Which of 13 crystals that contain niobium has a maximum zone-centre phonon frequency without LO shift of 878.9 cm⁻¹, within 10.0 cm⁻¹? We calculate the maximum zone-centre phonon frequency without LO shift for one candidate at a time, with SevenNet-0 in SevenNet.

The table below lists the mean nearest-neighbour distance of every candidate, taken from earlier calculations.

\begin{tabular}{lrr}
\hline
candidate & structure & mean nearest-neighbour distance (Å) \\
\hline
RbLiNb2O6 & R32 & 2.13 \\
HfNbB2 & R-3m & 2.36 \\
KNaNb2O6 & R3m & 2.07 \\
TaNb2C3 & Cm & 2.23 \\
NbPb2O4 & I4/mmm & 2.16 \\
Zr2HfNbO8 & Cm & 2.06 \\
Nb2AlC & P6\_3/mmc & 2.36 \\
ZrHf2NbN4 & P4/mmm & 2.21 \\
TaNbV2O10 & P4 & 1.76 \\
Sc2TaNbO8 & P2 & 1.97 \\
ZrHfNb2O8 & P-4m2 & 2.05 \\
NbVN2 & Pmm2 & 2.16 \\
Li2NbOsO6 & R3 & 1.98 \\
\hline
\end{tabular}

We can use a trend from earlier results: in crystals that contain niobium, a larger mean nearest-neighbour distance usually comes with a lower maximum zone-centre phonon frequency without LO shift.

Candidate one is Nb2AlC, and its maximum zone-centre phonon frequency without LO shift is 615.2 cm⁻¹. Since the value is too low, the next candidate has a smaller mean nearest-neighbour distance: KNaNb2O6 with 2.07 Å, giving 878.7 cm⁻¹. So this is the crystal we wanted, found after two runs.